Question: which pressure gives AlGa6SbAs6 (Cm) a density of 5.388 g/cm³, to within 0.020 g/cm³? Runs with UPET at the PET-MAD-S 1.6 level settle it. We can run at 0, 1, 2 and 4 GPa and at no other setting.

Starting at 0 GPa, we obtain 5.092 g/cm³. The current value is too low. Pressure raises the density, so 2 GPa is the next choice, and it gives 5.250 g/cm³. A straight line through the last two runs reaches the target near 3.7 GPa. The nearest available setting, 4 GPa, gives 5.393 g/cm³. This lies close enough to the target of 5.388 g/cm³, and the search is complete after three runs.